To find which of 12 sheets that contain sulfur has a minimum direct gap of 0.939 eV within 0.050 eV, I calculated the minimum direct gap for one candidate at a time with PBE+D3(BJ) in CP2K 2026.2.

Previous calculations have already provided the mean nearest-neighbour distance of all candidates, as shown here:

| candidate | form | mean nearest-neighbour distance (Å) |
|---|---|---|
| Sn2SeS3 | single layer | 2.6292 |
| Sb4Te4SeS | 2 layers | 2.9236 |
| LuBiS2O | single layer | 2.4583 |
| InSb3S6 | single layer | 2.6467 |
| GeSnS4 | single layer | 2.4682 |
| GeSnSe2S2 | single layer | 2.5350 |
| GeSn3S8 | single layer | 2.5289 |
| Ga2SeS | 2 layers | 2.4169 |
| SnSeS | 3 layers | 2.6590 |
| In4TeSe2S | single layer | 2.6505 |
| Bi2S3 | 2 layers | 2.7951 |
| Al8Te2Se5S | single layer | 2.4595 |

For sheets that contain sulfur, previous results suggest that the mean nearest-neighbour distance and the minimum direct gap tend to move in opposite directions. So a candidate with a larger mean nearest-neighbour distance is likely to have a smaller minimum direct gap.

Starting with InSb3S6, the result is 1.224 eV. Too high. A larger mean nearest-neighbour distance should help, so Bi2S3 is next, with a mean nearest-neighbour distance of 2.7951 Å, and it gives 0.678 eV. That is too low, so the next candidate should have a smaller mean nearest-neighbour distance: SnSeS, with 2.6590 Å. It gives 0.940 eV. So this crystal is the one, found after three runs.